**Finding the biaxial strain in its plane that gives Ga2SeS (single layer) a chosen electron affinity**

At what biaxial strain in its plane does the electron affinity of Ga2SeS (single layer) come to 4.111 eV, within 0.020 eV? I answered this with PBE calculations in VASP. Only a fixed set of settings was available for the calculations, namely 0, +1, +2 and +3 %, so the answer has to be one of these.

The search began with a run at 0 %, giving 3.946 eV. The first run used the setting at one end of the available range, and the value it gave was too low. This meant that only the settings on one side of it were left to try, so the next run used +1 %, which gave 4.105 eV. Since this is within the tolerance, the search stopped at this point, having taken two runs.